The target was a formation energy of -1.06 eV/atom, within 0.06 eV/atom. The candidates were 9 crystals that contain silicon. I calculated one at a time, with PBEsol in VASP.

Below is what earlier calculations give for the volume per atom of each candidate.

| candidate | volume per atom (Å³) |
|---|---|
| FeSi (zinc blende) | 16.60 |
| HfSi2 (P6/mmm) | 15.97 |
| SiGeO4 (P6_3) | 16.62 |
| Ni7Si4 (P-6m2) | 11.15 |
| VMn2Si (Heusler) | 10.98 |
| Ni4Pd3SiGe4 (I4mm) | 13.53 |
| Au2Si (P6_3/mmc) | 16.68 |
| ZrSi5N8 (R-3m) | 9.23 |
| Ag2SiPb (P6_3/mmc) | 21.52 |

For crystals that contain silicon, earlier results show a clear trend. A larger volume per atom usually means a higher formation energy. So I picked candidates with that in mind. The first run was for Ag2SiPb. It gave a formation energy of 0.53 eV/atom. The value was too high, so the next candidate needed a smaller volume per atom. Ni4Pd3SiGe4 has 13.53 Å³. Its result was -0.36 eV/atom. Too high. Next was VMn2Si, with a smaller volume per atom of 10.98 Å³. The result was -0.60 eV/atom. The result was above the target. So I went to a smaller volume per atom and chose ZrSi5N8 (9.23 Å³). That gave -1.02 eV/atom. This one fits, so I stopped here.